Which of the crystals that contain cadmium has the wanted effective electron mass

The task is to find, among 14 crystals that contain cadmium, one whose effective electron mass is 0.541 mₑ to within 0.020 mₑ. Each candidate is calculated separately with PBE in VASP.

From earlier calculations we know the band gap of each candidate. These values are collected below.

\begin{tabular}{lrr}
\hline
candidate & structure & band gap (eV) \\
\hline
CaCdPCl & P-6m2 & 0.33 \\
Mg3Cd3TeS5 & P31m & 1.65 \\
Zn4CdS5 & R3m & 1.51 \\
CdSnF6 & R-3 & 3.82 \\
Cs2Cd2Br3Cl3 & P-6m2 & 3.15 \\
ZnCd4Se5 & R3m & 0.50 \\
Cd3HgS4 & Cm & 0.62 \\
Zn2Cd3S5 & R3m & 1.18 \\
Cd3Se2S & Cmc2\_1 & 0.62 \\
BaCdF4 & R-3m & 3.68 \\
Mg2Zn3Cd2HgTe8 & Cm & 0.82 \\
MgZn6CdO8 & Imm2 & 0.86 \\
Cd3Pb2TeSe4 & Cm & 1.07 \\
Li4Cd2SiGeO8 & C2 & 2.64 \\
\hline
\end{tabular}

Among crystals that contain cadmium, a larger band gap mostly goes with a larger effective electron mass, according to earlier results. We use this to choose the next candidate.

The first candidate is Cd3Pb2TeSe4, with an effective electron mass of 0.302 mₑ. The result is below the target. We therefore turn to a crystal with a larger band gap, namely Li4Cd2SiGeO8 (2.64 eV), and obtain 0.446 mₑ. From a straight line through the two latest results, we expect the target near a band gap of 3.68 eV. The nearest remaining candidate is BaCdF4, with 3.68 eV, which gives 0.550 mₑ. This is the crystal we were looking for, so the search ends here.